This section looks for a crystal among 13 crystals of space group Cm whose density is 4.4 g/cm³, within 0.2 g/cm³. Candidates are calculated one after another with PBEsol in VASP. The following table lists the known mean atomic mass of each candidate.

<table>
<tr><th>candidate</th><th>mean atomic mass (u)</th></tr>
<tr><td>Pb4TeSO10</td><td>72</td></tr>
<tr><td>Si10GeSn4C</td><td>53</td></tr>
<tr><td>Al2In2BAs5</td><td>67</td></tr>
<tr><td>Y3Sc2Ga3N8</td><td>42</td></tr>
<tr><td>Mg3SeS2</td><td>36</td></tr>
<tr><td>TaV2N3</td><td>54</td></tr>
<tr><td>Si3SnC4</td><td>31</td></tr>
<tr><td>Al2InAs2P</td><td>58</td></tr>
<tr><td>Bi3SbTe3S3</td><td>123</td></tr>
<tr><td>SiSnPb8</td><td>180</td></tr>
<tr><td>Ga2In3Sb5</td><td>109</td></tr>
<tr><td>Al7InSb2As2P4</td><td>51</td></tr>
<tr><td>Si4GeSn2C</td><td>54</td></tr>
</table>

The choice of candidates follows a pattern seen in earlier results for crystals of space group Cm: a higher mean atomic mass mostly comes with a higher density.

For Bi3SbTe3S3, the first candidate, the result is 6.9 g/cm³.

That is too high, so a crystal with a lower mean atomic mass comes next: Pb4TeSO10, with 72 u. It gives 7.2 g/cm³.

Contrary to the rule of thumb, Pb4TeSO10 took the value further from the target. Clearly mean atomic mass does not decide everything, and the search continues. Since the value is above the target, a candidate with a lower mean atomic mass is chosen: Si3SnC4, at 31 u. Its result is 4.5 g/cm³.

This is the crystal that was looked for, so the search ends here.